# Crystals that contain nitrogen: screening by band gap

Using PBEsol in GPAW 26.7.0 with local orbitals, candidates from 11 crystals that contain nitrogen are calculated one after the other until one has a band gap within 0.200 eV of 4.214 eV. No relaxation was part of these runs. The structures had already been relaxed with PBE.

The mean atomic mass of each candidate is already known and is listed below.

| candidate | mean atomic mass (u) |
|---|---|
| Ta2CN (Pmmm) | 96.98 |
| BaCNClO (P2_1/m) | 42.96 |
| In3AsPN (P3m1) | 77.39 |
| Si5GeN8 (Pm) | 23.22 |
| Si3Ge3N8 (C2) | 29.59 |
| Ge3N4 (I-43d) | 39.13 |
| Al3AsPN (P3m1) | 33.47 |
| InN (wurtzite) | 64.41 |
| BaTeCNCl (P2_1/m) | 65.28 |
| BaCSNCl (P2_1/m) | 46.17 |
| Ta2CN (P4/nmm) | 96.98 |

Guiding the choice: in earlier results for crystals that contain nitrogen, those with a higher mean atomic mass mostly had a smaller band gap. Ta2CN (P4/nmm) is calculated first and gives 0.000 eV. With the value too low, BaCNClO comes next for its lower mean atomic mass of 42.96 u, and it gives 5.223 eV. The linear estimate from the last two results is a mean atomic mass of about 53.40 u. Of the crystals left, BaCSNCl, at 46.17 u, is nearest, and it gives 4.157 eV. Found it. This crystal meets the tolerance after three runs.